## Which of the crystals that contain molybdenum has the wanted formation energy

Question: which of the 12 crystals that contain molybdenum reaches a formation energy of -1.89 eV/atom, within 0.05 eV/atom? It is answered by calculating one candidate at a time with PBEsol in Quantum ESPRESSO. Given data: the mean nearest-neighbour distance of every candidate, taken from earlier calculations.

```
candidate	structure	mean nearest-neighbour distance (Å)
V3Mo	Fm-3m	2.60
AlWMo	I4mm	2.67
Ti2AlMo	P4/mmm	2.71
WMoO5	Cmmm	1.86
Zr2TiMo2N5	R-3m	2.17
TaMo	CsCl type	2.76
TaNbW2Mo2	Amm2	2.71
Ti3W2MoSi3	I4mm	2.64
WMoSi4	C2/m	2.59
TiMoN	I4_1md	2.04
MoP	WC type	2.44
ZrTiMoN3	I4mm	2.11
```

For crystals that contain molybdenum, earlier results suggest that a larger mean nearest-neighbour distance mostly comes with a higher formation energy. The candidates are picked with this in mind.

Candidate one, V3Mo, has a formation energy of -0.07 eV/atom.

Above the target: a smaller mean nearest-neighbour distance is needed, and WMoO5, at 1.86 Å, gives -1.90 eV/atom.

This is the crystal that was looked for, so the search ends here.